Calculations with PET-MAD-S 1.6 in UPET 0.3.1 determine the pressure at which the maximum zone-centre phonon frequency without LO shift of GeO2 (rutile) comes to 887.9 cm⁻¹, within 3.0 cm⁻¹. Runs are available only at 0, 3, 6, 9 and 12 GPa.

The run at 0 GPa comes first and gives 841.4 cm⁻¹.

Run one, at the end of the available range, fell short of the target. This left settings on a single side only. The next choice was 6 GPa, with a result of 873.2 cm⁻¹.

A straight line through the last two runs reaches the target at about 8.8 GPa. The nearest available setting, 9 GPa, gives 888.2 cm⁻¹.

The target is reached at 9 GPa, with 888.2 cm⁻¹. In total, three runs were needed.